This search covered 12 crystals of space group P3m1 that contain oxygen and sought a Debye temperature of 483 K, within 8 K. Each candidate was calculated individually with r2SCAN using the unnamed plane-wave code.

The previously known mean atomic mass of the candidates is tabulated below.

| candidate | mean atomic mass (u) |
|---|---|
| MgZnCdO3 | 41.7 |
| MgCdO2 | 42.2 |
| ZnCdO2 | 52.4 |
| CsScWMoO8 | 48.8 |
| Sr3ZrTiRuO9 | 43.1 |
| Rb2KNb3O9 | 42.2 |
| Zn5CdS3O3 | 48.6 |
| SrCeO3 | 55.1 |
| Rb2KTa2NbO9 | 53.9 |
| Rb2KTa3O9 | 59.8 |
| MgZnO2 | 30.4 |
| Mg2ZnCdO4 | 36.3 |

The selection relied on a trend observed earlier for crystals of space group P3m1 that contain oxygen: where the mean atomic mass was higher, the Debye temperature was mostly lower.

1. First, 315 K was obtained for Zn5CdS3O3.
2. To raise the result, we selected MgZnO2, whose mean atomic mass of 30.4 u was lower, and obtained 484 K.

This value fell within the tolerance, so the crystal was accepted and the search was concluded.